This section asks which thickness of a film with (11-20) faces gives CdTe (wurtzite) an electron affinity of 4.24 eV, within 0.02 eV, and answers it with LDA calculations in VASP 6.6.1. The geometries come from an earlier relaxation with r2SCAN. Calculations can be done at 6.9, 9.2, 11.5 and 13.8 Å and at no other setting.

The first run, at 6.9 Å, gives 4.01 eV. A value that is too low at the outermost setting leaves a single direction open. The search therefore continues with 9.2 Å and obtains 4.12 eV. The direction was right, but the step was too short. A run further on, at 13.8 Å, gives 4.33 eV. Since the target falls between the results at 9.2 Å and 13.8 Å, a run at 11.5 Å, which lies between the two, comes next and gives 4.23 eV. That meets the target: at 11.5 Å the value is 4.23 eV, after four runs.